So, for Mg4TeS3 (Pm), we're looking for the strain along [010] under uniaxial stress where the band gap comes out at 2.76 eV, within 0.01 eV. Each run is an r2SCAN calculation in VASP 6.6.1. The runs available to us cover 0, +0.75, +1.5 and +2.25 %, and nothing in between.

We start at 0 % and get 2.65 eV. Look at where we started: an end of the range, and the value was already too low. Only one direction is left, so we go to +0.75 %, which gives 2.71 eV.

Put a straight line through the last two results and it crosses the target around +1.37 %. The closest setting on offer is +1.5 %, which gives 2.76 eV. Here the result is inside the tolerance, and the search is done after three runs.